# Finding the pressure that gives BaSrRu2O6 (Imm2) a chosen net spin moment per atom

Calculations with PBEsol in VASP are used to find the pressure at which the net spin moment per atom of BaSrRu2O6 (Imm2) comes to 0.236 μB, within 0.006 μB. Runs are possible at 0, 5, 10 and 20 GPa, and not at any setting in between.

At 5 GPa, the first run yields 0.329 μB. This is too high. With only one run, the direction is not yet known, so a second run is made at 10 GPa. It gives 0.308 μB.

Moving on in the same direction, the next run at 20 GPa gives 0.232 μB. The target, 0.236 μB, is reached within the tolerance, so the search ends. Between the runs, the value would equal 0.236 μB at roughly 19.47 GPa.

The following table records each of these runs in sequence, from the first to the last.

```
pressure (GPa),net moment per atom (μB)
5,0.329
10,0.308
20,0.232
```